One candidate at a time, r2SCAN calculations in the unnamed plane-wave code give the transverse speed of sound of 8 crystals of two elements until one reaches 3.04 km/s, within 0.07 km/s.

Candidates with their known mean atomic mass:

```
candidate,mean atomic mass (u)
TaW3 (P4_2/mmc),183.12
PbTe (rock salt),167.40
ScIr2 (cubic Laves),143.13
ZnP4 (P2_1/c),37.86
TaAl3 (I4/mmm),65.47
CaAl2 (cubic Laves),31.35
Al3Ag (P4/mmm),47.20
AlP (rock salt),28.98
```

Earlier results for crystals of two elements show that a higher mean atomic mass mostly goes with a lower transverse speed of sound. This guides the choice. First up: TaW3. Result: 2.45 km/s. Too low. A crystal with a lower mean atomic mass comes next: ScIr2, at 143.13 u. It gives 2.74 km/s. To bring the value up, the next candidate has a lower mean atomic mass: TaAl3 (65.47 u). It returns 4.08 km/s. The search ends without a match. Judging by the results so far and the rule behind the search, the wanted crystal should have a mean atomic mass between 65.47 u and 143.13 u. None of the untried candidates falls in that range. The closest result was that of ScIr2, at 2.74 km/s.